I look for the strain along [1-100] under uniaxial stress at which the minimum direct gap of GaSe (R3m) comes to 2.321 eV, within 0.020 eV, using DD-r2SCANH in VASP 6.6.1. Before these calculations, the structures were relaxed with HSE06+D3. Only the settings -2, -1, 0, +1 and +2 % can be calculated here.

The first run, at +1 %, gives 2.120 eV. The value is too low. With only one run the direction is unknown, so I try 0 % next, which gives 2.229 eV. A straight line through the last two runs reaches the target at about −0.8 %. The nearest available setting is −1 %, which gives 2.324 eV. With this, the search is done. The result is within the tolerance, and it took three runs.

The following table gives every run from the steps above, listed in the order I ran them.

| strain (%) | minimum direct gap (eV) |
|---|---|
| 1 | 2.120 |
| 0 | 2.229 |
| −1 | 2.324 |